Among 14 films that contain nitrogen, one is sought whose ionisation energy equals 5.39 eV within 0.10 eV. The candidates are calculated one after the other with vdW-DF-cx in SIESTA. The crystal structures had been relaxed with PBEsol before these calculations.

Earlier calculations give the following values of band gap for the candidates.

| candidate | crystal structure | film | band gap (eV) |
|---|---|---|---|
| GaBSbN(11-20) | P3m1 | 3.4 Å | 1.5 |
| GaN(10-10) | wurtzite | 11.0 Å | 1.7 |
| ScInN2(010) | C2/m | 6.5 Å | 0.3 |
| Mg2Be4P3N(010) | Cm | 3.5 Å | 2.5 |
| Ga2PN(11-20) | R3m | 3.5 Å | 2.5 |
| ZnGeN2(010) | Pna2_1 | 6.4 Å | 1.7 |
| Sc2AlN3(010) | C2/c | 13.9 Å | 0.4 |
| B2PN(11-20) | R3m | 7.2 Å | 0.2 |
| Ga3AsPN(010) | Cm | 5.5 Å | 0.6 |
| InN(11-20) | wurtzite | 7.1 Å | 0.6 |
| La2Si3N4O3(100) | P-42_1m | 11.7 Å | 1.9 |
| NbNO(010) | P2_1/c | 7.5 Å | 1.0 |
| Si3N4(0001) | P6_3/m | 7.3 Å | 1.8 |
| Y2Sc3N5(110) | I4/mmm | 4.7 Å | 0.4 |

Since earlier results for films that contain nitrogen show that a larger band gap mostly accompanies a higher ionisation energy, this relation serves as a guide in choosing among the candidates.

The first crystal calculated is La2Si3N4O3(100), with a result of 3.96 eV. To raise the result, the search moves to a larger band gap: Mg2Be4P3N(010), with 2.5 eV, gives 5.34 eV. This crystal is therefore the one sought, and the search ends.